This section determines the pressure required for MgCdTe2 (P3m1) to reach a volume per atom of 30.430 Å³ within 0.300 Å³. All runs were performed in SIESTA 5.4.2 at the optB88-vdW level. Of all conceivable settings, runs are possible only at 0, 2, 4 and 8 GPa.

At 0 GPa, the first calculation yielded 35.320 Å³. As the result is too high and pressure lowers the volume per atom, the search was moved accordingly. With 4 GPa, 32.290 Å³ was obtained. A linear estimate from the last two results places the target near 6.5 GPa. The closest available setting is 8 GPa, which gave 30.283 Å³. With this result inside the tolerance, the search was concluded after three runs.

The following table collects every run described in this section, ordered as they were made.

```
pressure (GPa)	volume per atom (Å³)
0	35.320
4	32.290
8	30.283
```